## Search over the biaxial strain in the (0001) plane for a target mean nearest-neighbour distance of Hf3Te4 (R-3m)

The question was at which biaxial strain in the (0001) plane Hf3Te4 (R-3m) would have a mean nearest-neighbour distance of 2.8460 Å, to within 0.0004 Å. Calculations with PBE+D3(BJ) in VASP 6.6.1 were used to answer it. Runs were possible only at the settings -1.5, -0.75, 0, +0.75 and +1.5 %, so the calculations were limited to these values.

At 0 %, the first calculation gave 2.8393 Å.

At this point the value was too low. From physics, stretching a crystal usually moves its atoms apart. Following this, +1.5 % was run next and gave 2.8458 Å. This met the target of 2.8460 Å within the tolerance, so the search was complete.